**The volume per atom of Rh (fcc) as a function of the pressure**

This section asks which pressure gives Rh (fcc) a volume per atom of 13.45 Å³, within 0.03 Å³. Each run is an MEAM calculation in LAMMPS 22 Jul 2025. Runs can be carried out at 0, 3, 6 and 12 GPa but not in between or beyond these settings.

A first calculation at 12 GPa yields 13.18 Å³. It is well established that pressure lowers the volume per atom. With the current value too low, the sensible next choice is 3 GPa, and it yields 13.57 Å³. A linear estimate through the two most recent results points to about 5.8 GPa. At 6 GPa, the nearest setting available, we get 13.43 Å³. That is within the tolerance, so the search stops here.